To find the share of Ag replaced by Pd that brings the lattice parameter a of Ag (fcc) to 4.009 Å (within 0.009 Å), I ran a series of LDA calculations with SIESTA. The choice is limited to 0, 25, 50, 75 and 100 %, so any answer has to be one of those.

Starting at 50 %, the run gives 3.921 Å. Too low, but a single run doesn't show the trend. A second run at 75 % gives 3.874 Å.

The linear estimate through the last two runs is about 3 %. Running the nearest setting, 0 %, gives 4.011 Å. The result is within the tolerance around the target, which ends the search after three runs.